**Finding the pressure at which Ti7C3N4 (I4mm) attains a chosen volume per atom**

At what pressure does Ti7C3N4 (I4mm) reach a volume per atom of 9.724 Å³, within 0.008 Å³? I addressed this with a series of PET-MAD-S 1.6 calculations in UPET. Calculations can be carried out only at the following settings: 0, 1.5, 3 and 4.5 GPa.

The initial calculation at 0 GPa resulted in 9.841 Å³. Given that pressure lowers the volume per atom, and that the value so far was too high, the appropriate next setting was 1.5 GPa. At this setting I found 9.783 Å³. A linear estimate from the last two runs places the target near 3.0 GPa. I therefore ran at 3 GPa, the closest setting available, and obtained 9.726 Å³. With this value inside the tolerance, I stopped the search after three runs in total.